The goal is a volume per atom of 18.73 Å³ for In3B3AsP5 (P3m1), with a tolerance of 0.02 Å³. We vary the strain along [0001] under uniaxial stress and calculate each case with PBE in VASP. Not every setting can be computed. The runs are limited to -2, -1, 0, +1 and +2 %.

We start at 0 %. The result is 18.86 Å³. Here the result is too high. Since stretching a crystal usually gives it more volume, we can tell where to look rather than guess. The next run uses −1 %, and it yields 18.77 Å³. The last step went the right way but not far enough. The next run goes further, to −2 %, and gives 18.67 Å³. No available setting meets the target. Between the neighbours −2 % and −1 % the result crosses 18.73 Å³, but both miss it by more than the tolerance. The nearer one is −1 %, which gives 18.77 Å³. Drawing a straight line between them, we would expect the target at about −1.4 %.